### Finding the biaxial strain in the (010) plane that gives WMo3Se8 (Pmm2) a chosen in-plane stress

The question is at which biaxial strain in the (010) plane the in-plane stress of WMo3Se8 (Pmm2) reaches 3.53 GPa, within 0.30 GPa. Calculations with r2SCAN+rVV10 in VASP answer it. Runs are available only at the following settings: -1.5, -0.75, +0.75 and +1.5 %.

A first calculation at −1.5 % yields −3.46 GPa. The result up to now is too low. The relevant fact is that more stretching needs more tensile stress. This points toward −0.75 %. At −0.75 % the value is −1.61 GPa.

Drawing a straight line through the last two results gives about +1.33 %. The closest setting available is +1.5 %. It yields 3.38 GPa. This value counts as a match for the target of 3.53 GPa. The search ends here.

Table of runs, in order of calculation:

```
strain (%)  in-plane stress (GPa)
−1.5                        −3.46
−0.75                       −1.61
1.5                          3.38
```